The task: find the biaxial strain in the (0001) plane at which Bi3Te2Se (P3m1) has a density of 8.272 g/cm³, within 0.005 g/cm³. We calculate with PET-OMat-S+D3(BJ) in UPET 0.3.1. Runs are available at -1, -0.5, 0, +0.5 and +1 % and at no other setting, so the answer must be one of these.

The first run, at 0 %, gives 8.209 g/cm³. The value so far is too low. Since stretching a crystal usually lowers its density, we move to -0.5 %, which gives 8.237 g/cm³. A linear estimate from the last two runs points to about -1.12 %. We run at -1 %, the closest setting we have, and get 8.271 g/cm³. We are now within the tolerance, so no further run is needed. The search takes three runs in total.